Among 15 crystals of two elements, we calculate the density of one candidate at a time with PBE+D4 in the unnamed code, looking for one within 0.300 g/cm³ of 4.130 g/cm³.

Each candidate's mean atomic mass is known in advance, as the table shows:

| candidate | structure | mean atomic mass (u) |
|---|---|---|
| CdF2 | fluorite | 50 |
| HfGe2 | Cmcm | 108 |
| NiGe | Pnma | 66 |
| Li2S | antifluorite | 15 |
| TiO2 | P4_2/mnm | 27 |
| Al2Pt | antifluorite | 83 |
| BP | zinc blende | 21 |
| InPd | CsCl type | 111 |
| NbTe | WC type | 110 |
| PtSn2 | fluorite | 144 |
| NiSi2 | fluorite | 38 |
| AlN | zinc blende | 20 |
| ZrS2 | CdI2 type | 52 |
| AlAs | zinc blende | 51 |
| TaC | rock salt | 96 |

For crystals of two elements, earlier results show that mean atomic mass and density tend to rise together: a higher mean atomic mass mostly means a higher density. We use this to pick the next candidate.

The first candidate is NbTe, with a density of 8.644 g/cm³.

The result is above the target, so we turn to a crystal with a lower mean atomic mass, namely NiGe (66 u), which gives 8.161 g/cm³.

That is too high, so the next pick has a lower mean atomic mass: BP, at 21 u. It gives 3.038 g/cm³.

On a straight line through the last two results, the target falls at a mean atomic mass of about 31 u. So we try TiO2, the closest one left at 27 u, and get 4.230 g/cm³.

That matches the target of 4.130 g/cm³, so this crystal is the one the search was after.